Finding the biaxial strain in the (0001) plane that gives TiTaSnS6 (P3m1) the wanted mean nearest-neighbour distance

Which biaxial strain in the (0001) plane gives TiTaSnS6 (P3m1) a mean nearest-neighbour distance of 2.4724 Å, within 0.0010 Å? Calculations with r2SCAN+D3(BJ) in GPAW settle this. Only -1, 0, +1 and +2 % are available as settings for the runs.

Our first run uses +2 % and returns 2.4981 Å. With the value too high, we turn to 0 %, because stretching a crystal usually moves its atoms apart. This run gives 2.4815 Å. The linear estimate from the last two runs points to about −1.1 %, so we run the nearest setting, −1 %, and get 2.4731 Å. This lies within the tolerance, so the search stops here after three runs.